The elastic constant C13 is calculated with SevenNet-l3i5 in SevenNet 0.13.0 for one candidate at a time, until one of 8 crystals that contain barium gives 73.4 GPa within 2.0 GPa.

Earlier calculations give the following values of mean nearest-neighbour distance for the candidates.

| candidate | structure | mean nearest-neighbour distance (Å) |
|---|---|---|
| Ba2ZrVS6 | P-3m1 | 2.613 |
| BaNa4CS | P-6m2 | 2.729 |
| Ba2SrTi3O9 | P-3m1 | 2.165 |
| Ba2MnSnO6 | P4/mmm | 2.187 |
| Ba2CoNiTe4 | P4mm | 2.794 |
| Ba3HfO5 | I4/mcm | 2.318 |
| Ba2ScSbO6 | P4/mmm | 2.198 |
| Ba2YNbO6 | P4/mmm | 2.248 |

The choice is guided by a trend seen in earlier results for crystals that contain barium: as the mean nearest-neighbour distance rises, the elastic constant C13 mostly falls.

For Ba2YNbO6, the first candidate, the elastic constant C13 comes out as 59.3 GPa.

Too low. A smaller mean nearest-neighbour distance is chosen next, that of Ba2MnSnO6 (2.187 Å), which yields 74.1 GPa.

The crystal sought is thus identified after two runs.